The task is to find, among 14 crystals of space group Cm, a crystal with a minimum direct gap of 2.621 eV, within 0.200 eV. Each candidate is calculated in turn with SCAN in VASP 6.6.1. For each candidate, the volume per atom is known from earlier calculations and appears below.

| candidate | volume per atom (Å³) |
|---|---|
| Si6GeSn5 | 27.8 |
| Si9Ge | 20.2 |
| Al3InN4 | 11.6 |
| Al3BN4 | 9.2 |
| Ge3SnTe4 | 28.1 |
| AlInO3 | 11.0 |
| AlInSe3 | 24.4 |
| Si9Sn | 21.2 |
| GaAl3N4 | 10.6 |
| YSc3AlN5 | 11.6 |
| KPTeH2O3 | 16.3 |
| Ge4SnSe5 | 24.0 |
| Sn4Pb2Se5S | 28.0 |
| Sc3Al2GaN6 | 12.1 |

Earlier results for crystals of space group Cm show that those with a larger volume per atom mostly have a smaller minimum direct gap. We use this to guide the choice. First up is YSc3AlN5. Its minimum direct gap is 1.396 eV. We need to go up, so we try a smaller volume per atom: Al3BN4 at 9.2 Å³, which gives 4.529 eV. The last two results, joined by a straight line, call for a volume per atom of about 10.7 Å³. We take GaAl3N4, the nearest remaining match at 10.6 Å³, and get 4.095 eV. With the result above the target, the next choice is AlInO3, which has a larger volume per atom of 11.0 Å³. Its result is 2.741 eV. With this result within the tolerance, we have found our crystal after four runs in total.